Which of 9 point defects in crystals that contain germanium has a substitution energy of 2.93 eV, within 0.10 eV? We answer this by calculating one candidate at a time with r2SCAN in VASP.

Previous calculations provide the change in volume per atom of all candidates, and we summarise them in the table that follows.

| candidate | crystal structure | defect | change in volume (%) |
|---|---|---|---|
| ZrHfGe2O8 | I-4 | Sb-doped, cell of 24 atoms | 3.797 |
| SiGe9 | I-4m2 | Al-doped, cell of 30 atoms | 0.393 |
| Ge2Sn | P3m1 | Si-doped, cell of 24 atoms | -0.494 |
| SiGe5N8 | Pm | C-doped, cell of 28 atoms | 1.329 |
| Si3Ge4Sn | Cm | C-doped, cell of 32 atoms | -4.190 |
| YAl2Ge2 | P-3m1 | Si-doped, cell of 30 atoms | -0.213 |
| HfGe5N8 | I-4 | Sb-doped, cell of 28 atoms | 3.001 |
| Mo3Ge | Pm-3n | Sb-doped, cell of 32 atoms | 1.252 |
| Ge | Pm-3m | Si-doped, cell of 32 atoms | -0.489 |

Earlier results for point defects in crystals that contain germanium show that those with a larger change in volume per atom mostly have a higher substitution energy. This guides the choice of the next candidate.

Run 1: Si-doped Ge, which gives 0.53 eV. The value falls short of the target. A candidate with a larger change in volume per atom is Sb-doped ZrHfGe2O8 (3.797 %), and its result is 2.89 eV. This value matches the target of 2.93 eV, so the crystal is the one sought, and we stop here.